The question is which share of In replaced by Al gives In4BP5 (Cm) an effective hole mass of 0.334 mₑ, to within 0.006 mₑ. I answered it with r2SCAN calculations in VASP. Runs are only available at 25, 50, 75 and 100 %.

A first run at 100 % gives 0.351 mₑ. The value from the first run, at the edge of the available settings, is too high. That leaves one direction only, and 75 % gives 0.336 mₑ. That meets the target of 0.334 mₑ within the tolerance, so no further runs are needed.